Which of 14 crystals of space group Pm that contain nitrogen has a band gap of 2.553 eV, within 0.100 eV? Candidates are calculated one after another with PBEsol in SIESTA 5.4.2. Known values of mean atomic mass for all candidates are listed below.

| candidate | mean atomic mass (u) |
|---|---|
| MgGaInSnN4 | 47.95 |
| ScAl3N4 | 22.74 |
| Ge2SnN4 | 45.71 |
| Zr3Si3N8 | 33.57 |
| ScAlGa2N4 | 33.43 |
| Hf3Nb2Mo3N8 | 70.07 |
| Ti3Si3N8 | 24.28 |
| Al3Ga3As5N | 56.56 |
| GaAl3N4 | 25.84 |
| Al3P2N | 26.15 |
| ZrZnAl2N4 | 33.32 |
| Y3GaN4 | 49.06 |
| HfSi2GeSn2N8 | 46.91 |
| Hf3Si3N8 | 52.27 |

Earlier results for crystals of space group Pm that contain nitrogen show that those with a higher mean atomic mass mostly have a smaller band gap. This guides the choice among the candidates. A first calculation, for Y3GaN4, yields 1.167 eV. With the result too low, ZrZnAl2N4 is chosen for its lower mean atomic mass of 33.32 u. It returns 2.547 eV. With this result, the crystal sought has been found, and the search stops after two runs.